Screening crystals of space group Cm for a chosen band gap

Among 12 crystals of space group Cm, we look for one whose band gap equals 2.68 eV to within 0.10 eV. The band gap is calculated with mBJ in VASP, one candidate after another. The geometries entering these calculations come from a prior relaxation with r2SCAN. As a guide, the following table gives the known mean atomic mass of each candidate.

| candidate | mean atomic mass (u) |
|---|---|
| AlIn2BSb4 | 94.3 |
| Al3InSe6 | 67.0 |
| Rb2Au2I5Cl | 123.5 |
| LaTa2AlO8 | 54.6 |
| Al12SbAs2P9 | 36.4 |
| AlGa5As6 | 68.8 |
| Sc3B5N8 | 18.8 |
| ZrSnPb2Se6 | 109.8 |
| Sc5InN6 | 35.3 |
| Ge2Sb2Te5 | 114.1 |
| CaNbVO6 | 31.1 |
| B6AsP5 | 24.6 |

Our choice is guided by earlier results for crystals of space group Cm, in which a higher mean atomic mass mostly went along with a smaller band gap.

The first candidate is Rb2Au2I5Cl, and the calculation gives a band gap of 0.62 eV. To raise the result, a candidate with a lower mean atomic mass is selected: AlGa5As6 (68.8 u), giving 1.55 eV. As the last result is too low, we pick Sc5InN6, whose mean atomic mass of 35.3 u is lower, and find 2.11 eV. Since the value is too low, the search turns to a lower mean atomic mass, choosing B6AsP5 (24.6 u). It gives 1.89 eV. Contrary to the rule of thumb, B6AsP5 took us further from the target, which shows that the mean atomic mass does not decide everything. The search goes on. Since the value is too low, the search turns to a lower mean atomic mass, choosing Sc3B5N8 (18.8 u). It gives 2.64 eV. This crystal thus meets the target of 2.68 eV within the tolerance, and the search is complete after five runs.